Locating the biaxial strain in its plane at which InSbTeSe2 (single layer) reaches a target mean nearest-neighbour distance

Calculations with PBE+D3 in CP2K determine the biaxial strain in its plane at which InSbTeSe2 (single layer) has a mean nearest-neighbour distance of 2.8792 Å, to within 0.0010 Å. Runs are available only at 0, +0.5, +1 and +2 %.

At +1 % the result is 2.8842 Å.

The value is too high. Since stretching a crystal usually moves its atoms apart, the next setting is 0 %, which gives 2.8741 Å.

A straight line through the last two runs reaches the target at about +0.50 %. The nearest available setting, +0.5 %, gives 2.8791 Å.

This is within tolerance. The search ends.